The search covers 11 crystals that contain nitrogen and looks for a band gap of 3.346 eV within 0.200 eV. Each candidate is calculated in turn with PBEsol0 in VASP. The structures were relaxed beforehand with PBE.

Known mean atomic mass for all candidates:

\begin{tabular}{lrr}
\hline
candidate & structure & mean atomic mass (u) \\
\hline
ScAlInN3 & Cm & 38.13 \\
ScAlN2 & C2/m & 24.99 \\
AlGaBN3 & P3m1 & 24.92 \\
ScInN2 & R-3m & 46.95 \\
B6AsP2N3 & P31m & 20.31 \\
Si2N2O & Cmc2\_1 & 20.04 \\
YScAlN3 & I4mm & 33.81 \\
Ga3InAs3N & Pmm2 & 70.35 \\
ScInN2 & Cm & 46.95 \\
AlIn2N3 & I-4m2 & 49.77 \\
Al7GaN8 & Pm & 23.17 \\
\hline
\end{tabular}

For crystals that contain nitrogen, the band gap is mostly smaller where the mean atomic mass is higher, according to earlier results. The next candidate is chosen on this basis.

ScInN2 (Cm) comes first and gives 3.085 eV.

This is too low, so the next candidate has a lower mean atomic mass: ScAlInN3, with 38.13 u. It gives 3.535 eV.

This crystal is the one sought, and the search ends.